The goal is to find the strain along [100] under uniaxial stress at which the minimum direct gap of TiGeO4 (P2_1/c) comes to 1.54 eV, give or take 0.01 eV. The tool for this is PBEsol, run in Quantum ESPRESSO 7.5. The calculations could be run only at -4.5, -3, -1.5 and 0 %.

The search begins at -4.5 %, which gives 1.67 eV.

The first result, from an end of the range, was too high. All remaining settings lie on one side of it. The next choice is -3 %. That run returns 1.58 eV.

The value moved toward the target but did not reach it. The next run, at 0 %, goes further. It gives 1.48 eV.

A straight line through the last two runs reaches the target at about -1.8 %. The nearest available setting is -1.5 %, which gives 1.52 eV.

The two neighbouring settings -3 % and -1.5 % enclose the target of 1.54 eV. Yet neither result lands within the tolerance. There is no setting in between to try. The best available is -1.5 %, at 1.52 eV. A linear estimate places the target near -2.0 %.